**Searching over the strain along [100] under uniaxial stress for a wanted mean nearest-neighbour distance in SnPb3Se2S2 (Pmmm)**

The target for SnPb3Se2S2 (Pmmm) is a mean nearest-neighbour distance of 3.0160 Å, within 0.0007 Å. The setting to find is the strain along [100] under uniaxial stress, and PBE calculations in the unnamed plane-wave code are used for it. The choice is limited to -3, -2, -1 and 0 %. Settings in between can't be run.

At 0 %, the result is 3.0249 Å. The value so far is too high. Since stretching a crystal usually moves its atoms apart, the next setting to try is −2 %. It gives 3.0156 Å. Good enough. The search is finished.